The aim was to find, among 10 single layers, one whose electron affinity is 5.59 eV to within 0.07 eV, calculating candidates one after another with r2SCAN+D3(BJ) in VASP. We took structures that had already been relaxed with PBEsol. For each candidate the band gap is already known from earlier calculations:

| candidate | band gap (eV) |
|---|---|
| Si3As2P | 1.74 |
| GeSn2Se4S2 | 0.79 |
| Bi2Te3 | 1.35 |
| Bi2Se3 | 1.25 |
| Ge5SnSe8S4 | 0.41 |
| Si3AsP2 | 1.85 |
| GeSnPb6I16 | 2.42 |
| SiAs | 1.82 |
| Sn3Se4S2 | 1.18 |
| SnPb3I8 | 2.49 |

Among single layers, a larger band gap has mostly gone with a smaller electron affinity in earlier results, and this guides which candidate to try.

The search began with Si3As2P, with a result of 3.88 eV. The value is below the target, and the next candidate therefore has a smaller band gap. For Ge5SnSe8S4, with 0.41 eV, the result is 5.58 eV. With this the target of 5.59 eV is met within the tolerance, and this crystal is the answer.